We look for a minimum direct gap of 0.852 eV, within 0.030 eV, among 9 crystals that contain palladium, calculating one candidate at a time with r2SCAN in VASP. The structures used here come from an earlier relaxation with PBEsol, a different method.

This table lists the known mean atomic mass of each candidate.

```json
[
  {"candidate": "PdF4 (I4_1md)", "mean atomic mass (u)": 36.5},
  {"candidate": "Rb2Pd3Se4 (Fddd)", "mean atomic mass (u)": 89.6},
  {"candidate": "K2PdBr4 (P4/mmm)", "mean atomic mass (u)": 72.0},
  {"candidate": "PdAs2 (C2/c)", "mean atomic mass (u)": 85.4},
  {"candidate": "Rb4PdPtC4 (C2/m)", "mean atomic mass (u)": 69.1},
  {"candidate": "K2PdO2 (Immm)", "mean atomic mass (u)": 43.3},
  {"candidate": "PdPtS2 (Pmm2)", "mean atomic mass (u)": 91.4},
  {"candidate": "PdP2 (C2/c)", "mean atomic mass (u)": 56.1},
  {"candidate": "Na2Pd3Se4 (Fddd)", "mean atomic mass (u)": 75.7}
]
```

In earlier results for crystals that contain palladium, the minimum direct gap mostly falls as the mean atomic mass rises, so a higher mean atomic mass points to a smaller minimum direct gap. This guides our choice.

The calculation for PdF4, the first candidate, gives 1.198 eV. Too high. We pick a crystal with a higher mean atomic mass, PdP2 (56.1 u), and get 0.864 eV. That is close enough to the target of 0.852 eV, so this crystal is the answer.